The uniaxial stress of Ga4SbAsP2 (Amm2) should come to -1.71 GPa, within 0.30 GPa. The strain along [100] under uniaxial stress that achieves this is sought with PBE in the unnamed code. Runs are possible only at -3, -1.5, +1.5 and +3 %.

Starting at +1.5 % yields 1.48 GPa.

Current value: too high. It is known that more stretching needs more tensile stress. Accordingly, -1.5 % comes next and gives -1.67 GPa. This lies within the tolerance. Done in two runs.